For PtIrSiGe (Pm), the biaxial strain in the (010) plane was sought at which the mean nearest-neighbour distance equalled 2.440 Å to within 0.001 Å. The mean nearest-neighbour distance was calculated with PET-OMAD-S using UPET. No settings other than -1.5, -0.75, 0, +0.75 and +1.5 % could be used for the runs.

Starting at -0.75 %, the calculation gave a value of 2.433 Å. The current value was too low, and because stretching a crystal usually moves its atoms apart, the search turned to the side this implied. At +0.75 % the result was 2.437 Å. The last two results, joined by a straight line, pointed to roughly +1.88 %. Since +1.5 % was the nearest available setting, the run was made there, giving 2.439 Å. This met the target of 2.440 Å within the tolerance, and no further runs were made.